This search covers 10 films with (100) faces that contain oxygen. The target is a minimum direct gap of 3.3 eV, within 0.1 eV. LDA calculations in the unnamed plane-wave code are run for one candidate at a time.

The table below gives the mean nearest-neighbour distance of each candidate, taken from earlier calculations.

```
candidate       crystal structure   film  mean nearest-neighbour distance (Å)
ZrTi3O8(100)                 Cmmm  9.7 Å                                1.879
Sr2HfSnO6(100)               I4/m  8.5 Å                                2.085
SiO2(100)                  rutile  8.4 Å                                1.721
YBiTeO2(100)                 I4mm  3.9 Å                                2.288
CeO2(100)                I4_1/amd  6.4 Å                                2.118
SiGeN2O(100)                 P2_1  4.8 Å                                1.644
Sr2ZrTiO6(100)               I4/m  5.6 Å                                1.986
Bi2SeO2(100)               I4/mmm  7.7 Å                                2.294
ZrSi3O8(100)                 Cmmm  8.9 Å                                1.757
HfO2(100)                P4_2/nmc  8.9 Å                                2.034
```

Earlier results for films with (100) faces that contain oxygen show that those with a larger mean nearest-neighbour distance mostly have a smaller minimum direct gap. This trend guides the choice of candidates.

The first candidate is SiO2(100). Its minimum direct gap comes out as 4.8 eV.

The value is above the target. The next candidate needs a larger mean nearest-neighbour distance. HfO2(100) has 2.034 Å and gives 3.3 eV.

The tolerance is met by this crystal. The search took two runs in total.